At which share of Ga replaced by In does the lattice parameter c of AlGa3O6 (R3) come to 13.765 Å, within 0.010 Å? We answer this with PBE runs in VASP. The only settings we can calculate are 0, 33.3, 66.7 and 100 %.

First run at 66.7 %: 13.796 Å. That is too high, and one run does not show which way to go. A second run at 100 % gives 14.262 Å.

Wrong direction. The next run at 33.3 %, on the opposite side, gives 13.771 Å. The result falls within the tolerance, and the search ends.